The question is which of 10 crystals of space group P4/mmm that contain bromine has a volume per atom of 42.48 Å³, within 0.70 Å³. I calculated candidates one at a time using r2SCAN in GPAW 26.7.0. For each candidate the mean atomic mass is already known and given here.

```
candidate	mean atomic mass (u)
Cs2CdPbBr6	106.5
NaYAsBr	66.7
CsPbIBr2	125.4
Na2IBr	63.2
Cs2PdBr4	98.8
CsGeIBr2	98.4
CsSnIBr2	107.7
NaLiBr2	47.4
Sr2CaAsBr3	75.7
K2PtBr4	84.7
```

For crystals of space group P4/mmm that contain bromine, earlier results point to a pattern: a higher mean atomic mass usually comes with a larger volume per atom. That is what I went by here. I started with Na2IBr, which gives 30.33 Å³. That is too low, so next is a crystal with a higher mean atomic mass: Cs2CdPbBr6, with 106.5 u. It gives 38.08 Å³. Too low. I moved to CsPbIBr2, whose mean atomic mass is higher at 125.4 u, and got 44.96 Å³. That is too high, so next is a crystal with a lower mean atomic mass: CsSnIBr2, with 107.7 u. It gives 42.76 Å³. This is the crystal I was looking for, so the search ends here.